Our question: at what strain along [0001] under uniaxial stress does the density of InAlN2 (P3m1) reach 5.355 g/cm³, within 0.006 g/cm³? We answer it with PBE calculations in GPAW 26.7.0. We can only run the calculation at a fixed set of settings. These are -1.5, 0, +1.5 and +3 %.

First try: 0 %. This gives 5.320 g/cm³.

Physics tells us that stretching a crystal usually lowers its density. The value is too low, so we step to -1.5 %. The result is 5.357 g/cm³.

This is within the tolerance, and the search ends. In total we made two runs.

An interpolation between runs puts exactly 5.355 g/cm³ at roughly -1.42 %.